### Nitrogen-doped crystals: looking for a given substitution energy

We are looking for a crystal among 16 nitrogen-doped crystals whose substitution energy is 5.35 eV, give or take 0.30 eV. Each candidate is calculated separately with MACE-MPA-0+D3(BJ) in MACE.

We start from the change in volume per atom of each candidate, which earlier calculations provide. The table shows the values.

```
candidate  crystal structure                                                               defect  change in volume (%)
MoTeS                  P-3m1  N-doped, −0.8% biaxial strain in the (0001) plane, cell of 24 atoms                -0.903
MgO                   I4/mmm   N-doped, +0.8% biaxial strain in the (001) plane, cell of 54 atoms                 0.223
LiCuAg6O4               I222                                            N-doped, cell of 24 atoms                -0.285
WMoSe2S2                P3m1                                            N-doped, cell of 24 atoms                -1.611
MgZn4CdO6               P3m1                                            N-doped, cell of 36 atoms                -0.069
SiC              zinc blende                                            N-doped, cell of 32 atoms                -0.620
Cs4SnS4                P-43m                                            N-doped, cell of 36 atoms                 1.734
HfSi2SnO8               Cmm2                                            N-doped, cell of 24 atoms                 0.715
LiC                     Immm                                            N-doped, cell of 32 atoms                -0.117
ZnIn4CdO8              F-43m                                            N-doped, cell of 28 atoms                 0.607
GaIn7As8                Pmm2                                            N-doped, cell of 32 atoms                -3.859
GaInTeSe                P3m1                                            N-doped, cell of 32 atoms                -2.670
SnO2                P4_2/mnm                                            N-doped, cell of 48 atoms                -0.017
Sn4SeS7                   Pm                                            N-doped, cell of 24 atoms                -1.974
SiO2                  P3_221                                            N-doped, cell of 27 atoms                 0.249
LiBO2                 P2_1/c                                            N-doped, cell of 32 atoms                 2.631
```

We can use a trend from earlier results here. For nitrogen-doped crystals, those with a larger change in volume per atom mostly also have a higher substitution energy. Our first candidate, N-doped Sn4SeS7, gives a substitution energy of 2.71 eV. That is too low, so we move to a crystal with a larger change in volume per atom: N-doped MgZn4CdO6, at -0.069 %. It gives 4.32 eV. From a straight line through the last two results, the target should sit at a change in volume per atom of about 1.150 %. N-doped HfSi2SnO8, with 0.715 %, is the nearest remaining candidate and gives 4.82 eV. A straight line through the last two results puts the target at a change in volume per atom of about 1.546 %. Among the remaining candidates, N-doped Cs4SnS4 comes nearest (1.734 %), and it gives 4.17 eV. The result for N-doped Cs4SnS4 breaks the rule of thumb, a reminder that the change in volume per atom is not the only factor. The search continues. We are below the target. The next crystal, N-doped LiBO2, has a larger change in volume per atom (2.631 %) and gives 5.49 eV. Its value is close enough to 5.35 eV, which makes it the crystal we wanted. The search took five runs.